Which pressure gives AlP (zinc blende) the volume per atom I want

This page records a search for the pressure that brings the volume per atom of AlP (zinc blende) to 20.17 Å³ (tolerance 0.06 Å³), using PBEsol in GPAW 26.7.0. Runs are possible at 0, 1.5, 3 and 6 GPa and at no other settings.

The first run, at 0 GPa, gives 20.53 Å³. The result so far is too high. Since pressure lowers the volume per atom, I moved to 3 GPa, which gives 19.88 Å³. The linear estimate from the last two points is about 1.7 GPa. I ran the closest available setting, 1.5 GPa, and got 20.19 Å³. That is within the tolerance, so the search ends here.